It is to be found which of 11 crystals of space group Amm2 reaches a band gap of 1.945 eV to within 0.100 eV. For this, HSE06 calculations in VASP 6.6.1 are run on one candidate at a time. The following table lists the volume per atom of the candidates, taken from earlier calculations.

| candidate | volume per atom (Å³) |
|---|---|
| Li8ZrSnO8 | 10.5 |
| ZnSnO3 | 16.8 |
| ZnCd3Se3S | 26.6 |
| Al3InO4 | 14.0 |
| Mg3ZnTeSe2S | 26.2 |
| Li8TiSnO8 | 10.2 |
| GaInCd4Ag2Se8 | 27.8 |
| AlGa2InP4 | 21.7 |
| ZnSiO3 | 13.1 |
| AlIn3O4 | 16.7 |
| ZnGeO3 | 14.4 |

Among crystals of space group Amm2, a larger volume per atom has mostly been found together with a smaller band gap in earlier results. The choice of the next candidate is guided by this. A first calculation was made for ZnSiO3, giving 4.843 eV. That is too high, so the next candidate should have a larger volume per atom: Mg3ZnTeSe2S, with a volume per atom of 26.2 Å³. It gives 1.842 eV. To bring the result up, a candidate with a smaller volume per atom is needed. The next calculation is for AlGa2InP4, with a volume per atom of 21.7 Å³, and gives 1.906 eV. The result matches the target, 1.945 eV, and this crystal is accepted. The search is completed after three runs.